### Search over pressure for a target volume per atom of Sr2Al5Ga3 (P2)

The question was at which pressure the volume per atom of Sr2Al5Ga3 (P2) reached 20.71 Å³, within 0.06 Å³. I answered it with calculations using PBEsol in GPAW. I was limited to runs at 0, 1, 2, 3 and 4 GPa, so no intermediate settings were tried.

My first run was at 0 GPa. It gave 21.37 Å³. The result so far was too high, and pressure lowers the volume per atom. That pointed to 2 GPa as the next setting, which gave 20.69 Å³.

Since that was close enough to 20.71 Å³, no further runs were needed. By interpolation between the runs, the value of exactly 20.71 Å³ corresponded to roughly 1.94 GPa.